The biaxial strain in the (0001) plane at which the volume per atom of CdPbTe2 (R-3m) reaches 30.19 Å³, within 0.04 Å³, is sought here by calculations with PBEsol in GPAW. The settings considered here are restricted to -1.5, -0.75, 0, +0.75 and +1.5 %.

The search is begun at 0 %, where 29.84 Å³ is found. It is known that stretching a crystal usually gives it more volume. With the current value too low, the calculation was therefore repeated at +1.5 %, which yielded 30.21 Å³. The search ends at +1.5 %, which gives 30.21 Å³ and satisfies the target, after two runs.